The question here is at which share of Cd replaced by Zn the lattice parameter c of CdSe (wurtzite) reaches 7.03 Å, within 0.01 Å. We answer it with HSE06 calculations in the unnamed plane-wave code. The available settings are limited to 0, 4.17, 6.25 and 12.5 %.

Our first try is at 6.25 %, which gives 7.06 Å. That is too high, and a single run doesn't tell us which way to go, so a second run is made at 12.5 %. It gives 7.03 Å. The result is close enough to the target, so we are done after two runs.